Selection from crystals that contain titanium by density of states near the Fermi level

The aim was to find which of 11 crystals that contain titanium had a density of states near the Fermi level of 1.189 states/eV per atom, within 0.030 states/eV per atom. The density of states near the Fermi level was calculated for one candidate at a time with PBE in ABINIT 10.8.3. Values of the mean nearest-neighbour distance from earlier calculations are given below for all candidates.

| candidate | structure | mean nearest-neighbour distance (Å) |
|---|---|---|
| Ti4ZnSnC2 | P-6m2 | 2.33 |
| Ti4ZnSiC2 | P-6m2 | 2.28 |
| ZrTiH2 | Pmmm | 1.93 |
| Ti2CrN3 | P-3m1 | 2.10 |
| TiS | R-3m | 2.43 |
| TiTaSi2 | Cmmm | 2.58 |
| LuTi5 | P6/mmm | 2.78 |
| Ti2CdN2 | P4mm | 2.06 |
| Hf2TiC3 | P-3m1 | 2.27 |
| TiRh | P4/mmm | 2.70 |
| TiCu | WC type | 2.71 |

For crystals that contain titanium, a larger mean nearest-neighbour distance had mostly gone with a higher density of states near the Fermi level in earlier results, and this was used to decide which candidate to try. The first candidate was LuTi5, with a density of states near the Fermi level of 1.970 states/eV per atom. The value was above the target. A smaller mean nearest-neighbour distance was needed, and Ti4ZnSnC2, at 2.33 Å, gave 0.463 states/eV per atom. By a straight line through the last two points, the target lay at a mean nearest-neighbour distance of about 2.55 Å. Among the remaining candidates TiTaSi2 was nearest (2.58 Å) and gave 0.551 states/eV per atom. The result was too low. Next came TiCu, with a larger mean nearest-neighbour distance of 2.71 Å, which gave 1.175 states/eV per atom. Its result matched 1.189 states/eV per atom within the tolerance, which made it the crystal looked for.